We want to find, among 12 crystals that contain sulfur, one whose density is 3.7 g/cm³ to within 0.2 g/cm³. Each candidate is calculated in turn with PBE+D4 in the unnamed code. The candidates and their known mean atomic mass are these:

```
candidate          mean atomic mass (u)
Sr2SO (P4/mmm)                    55.82
MoS2 (P6_3/mmc)                   53.36
ZrS2 (CdI2 type)                  51.78
PtS2 (CdI2 type)                  86.40
PbS2 (R3m)                        90.44
BeS (zinc blende)                 20.54
TaS2 (CdI2 type)                  81.69
EuS (rock salt)                   92.01
PbS (P1)                         119.63
HgS (rock salt)                  116.33
SnS (Pnma)                        75.38
SnS2 (CdI2 type)                  60.94
```

In earlier results for crystals that contain sulfur, the mean atomic mass and the density mostly rise together, those with a higher mean atomic mass having a higher density. We follow this trend in choosing.

The first candidate is PbS, and its density comes out as 7.6 g/cm³.

Since the result is too high, we move to Sr2SO, whose mean atomic mass of 55.82 u is lower. Its result is 4.1 g/cm³.

From a linear estimate based on the last two candidates, a mean atomic mass of about 48.53 u should meet the target. The nearest remaining crystal is ZrS2, with 51.78 u, and its result is 3.8 g/cm³.

This is the crystal that was sought, so the search ends here.